K2S (antifluorite): vary thickness of a film with (111) faces until the electron affinity is 1.14 eV (tolerance 0.01 eV). Calculated with PBE using GPAW. Structures relaxed beforehand with r2SCAN. Runs are available only at 4.2, 8.5, 12.7 and 17 Å.

Initial setting 17 Å, result 1.11 eV. Result of the first run is below the target. That run already sat at the limit of the range, so the search can only move one way. 8.5 Å gives 1.20 eV. The results at 8.5 Å and 17 Å enclose the target, so 12.7 Å is next. Result: 1.14 eV. This is within the tolerance around the target of 1.14 eV, so the search ends here after three runs.